## Selection of a crystal by formation energy from crystals that contain hafnium

We sought, among 11 crystals that contain hafnium, a crystal with a formation energy of -1.84 eV/atom to within 0.10 eV/atom. Candidates were calculated one after another with PBE using Quantum ESPRESSO.

The known values of the mean atomic mass for the candidates are given in the following table.

| candidate | structure | mean atomic mass (u) |
|---|---|---|
| HfAg2WO6 | C2 | 67 |
| HfNbWC3 | P3m1 | 82 |
| HfTiSi4 | Amm2 | 56 |
| Hf3Si3N8 | Imm2 | 52 |
| Hf3TiSe8 | P-4m2 | 101 |
| BaSrHfNbO6 | P4/nmm | 59 |
| ZrHfN2 | Cm | 74 |
| HfVWC3 | P3m1 | 75 |
| Mg2Hf3O8 | P6_3mc | 55 |
| Zr2HfTiN4 | P-6m2 | 58 |
| Zr3HfO8 | Pmmm | 48 |

Among crystals that contain hafnium, a higher mean atomic mass has mostly been found together with a higher formation energy in earlier results, and the selection of candidates was guided accordingly.

The first candidate, BaSrHfNbO6, gives a formation energy of -3.04 eV/atom. Since the result is too low, HfVWC3, whose mean atomic mass is higher at 75 u, was calculated next, giving -0.42 eV/atom. Fitting a straight line to the last two points, the target corresponds to a mean atomic mass near 66 u. HfAg2WO6, at 67 u, is the nearest candidate left and yields -1.89 eV/atom. With the tolerance met, this crystal is identified as the one sought.